Which of the films with (001) faces that contain iron comes closest to the wanted net spin moment per atom

The goal is a crystal with a net spin moment per atom of 2.35 μB, within 0.08 μB, from among 14 films with (001) faces that contain iron. Each candidate is computed separately using PBEsol in Quantum ESPRESSO.

The table lists the density of states near the Fermi level of each candidate, taken from earlier calculations.

```
candidate,crystal structure,film,DOS within 0.2 eV of the Fermi level (states/eV per atom)
FeCo(001),Imma,11.9 Å,0.755
FeNi2(001),P2/m,6.0 Å,1.017
Ga2Fe5B3(001),–,"7 Å, Ga at the surface",0.708
Fe2MoB4(001),Immm,18.8 Å,0.513
MgFe2O3(001),I4/mmm,19.3 Å,0.449
FeCo2(001),I4/mmm,21.3 Å,1.030
CrAl2FeGe2(001),P-4m2,11.5 Å,0.644
Fe5B3P2(001),–,"7 Å, P at the surface",0.627
FeCo5(001),P2/m,6.0 Å,1.028
Fe4B3(001),C2/c,7.4 Å,0.699
Fe(001),bcc,12.6 Å,1.134
AlFe4Si2(001),–,"10 Å, Si at the surface",0.584
FeNi3Si4(001),–,"9 Å, Fe at the surface",0.472
AlGa2Fe4(001),–,"10 Å, Ga at the surface",0.673
```

In earlier results for films with (001) faces that contain iron, the density of states near the Fermi level and the net spin moment per atom mostly rise together: a higher density of states near the Fermi level comes with a larger net spin moment per atom. The search uses this. For the first candidate, CrAl2FeGe2(001), the calculated net spin moment per atom is 0.51 μB. The result falls short of the target. The next candidate should have a higher density of states near the Fermi level, and Fe(001), at 1.134 states/eV per atom, is chosen. It yields 2.40 μB. This crystal is the one sought, and the search ends.